The aim is to find, among 10 crystals that contain sulfur, a crystal whose transverse speed of sound is 2.96 km/s to within 0.05 km/s. Candidates are calculated one after another using MACE-MPA-0 in MACE. For each candidate, the volume per atom has already been calculated. These values are as follows.

```
candidate  structure  volume per atom (Å³)
Sr3SiS          Imma                  34.4
Al4FeHgS8      F-43m                  19.0
Zn4TeSe2S         Pm                  24.2
Fe2SbAsS2        P-1                  15.5
Al2CdSO3        R-3m                  12.5
InSnPS6           R3                  21.3
Sn4TeSeS2       C2/m                  27.6
ScInS2           R3m                  22.9
LiInS2          P3m1                  23.7
Cr4InCuS8      F-43m                  18.6
```

Earlier results for crystals that contain sulfur show that those with a larger volume per atom mostly have a lower transverse speed of sound. This relation guides the choice of the next candidate. For the first candidate, InSnPS6, the transverse speed of sound comes out as 2.30 km/s. Being too low, the last result points to a smaller volume per atom. Fe2SbAsS2, with 15.5 Å³, is calculated next and gives 3.65 km/s. Drawing a straight line through the last two points gives a volume per atom of approximately 18.5 Å³. Among the candidates not yet calculated, Cr4InCuS8 (18.6 Å³) is nearest, and it gives 2.99 km/s. This candidate satisfies the target within the tolerance, which completes the search after three runs.